Screening crystals of space group Pmm2 for a target density

The aim is to find which of 15 crystals of space group Pmm2 has a density of 6.51 g/cm³, within 0.30 g/cm³. The density is calculated with r2SCAN in VASP 6.6.1, one candidate at a time.

For all candidates, the mean atomic mass is known in advance, as shown below.

| candidate | mean atomic mass (u) |
|---|---|
| CaPbPBr | 89.5 |
| CdAu2GeTe4 | 136.2 |
| GaIn3As3N | 81.6 |
| In2AgAu4Sn | 155.5 |
| Al5GaSb2As4 | 62.3 |
| Ta2WMoP4 | 95.7 |
| SiSnPbC | 91.5 |
| HfTiTa2Si4 | 87.6 |
| AlGa3Bi3P | 111.8 |
| HfTiV2N4 | 48.0 |
| Al2InP3 | 43.6 |
| Al3SbAsP | 51.4 |
| NiPdSi2 | 55.3 |
| Si2GeC | 35.2 |
| Al3InSb2P2 | 62.7 |

Previous work on crystals of space group Pmm2 indicates that a higher mean atomic mass usually accompanies a higher density. This relation helps decide which candidate to try next.

For In2AgAu4Sn, the first candidate, the result is 12.48 g/cm³. The result lies above the target, so the next choice is GaIn3As3N, with a lower mean atomic mass of 81.6 u. This gives 5.81 g/cm³. Joining the last two results with a straight line points to a mean atomic mass of about 89.4 u. Among those still untried, CaPbPBr (89.5 u) is nearest, and its result is 3.83 g/cm³. The result for CaPbPBr went in the opposite direction to what the rule of thumb suggests, so the mean atomic mass is not the whole story. We go on with the search. Since the last result is too low, CdAu2GeTe4 is chosen next for its higher mean atomic mass of 136.2 u. The calculation gives 7.13 g/cm³. To bring the value down toward the target, we move to a lower mean atomic mass with AlGa3Bi3P, whose mean atomic mass is 111.8 u. Its result is 6.47 g/cm³. AlGa3Bi3P meets the target of 6.51 g/cm³ with 6.47 g/cm³, after five runs.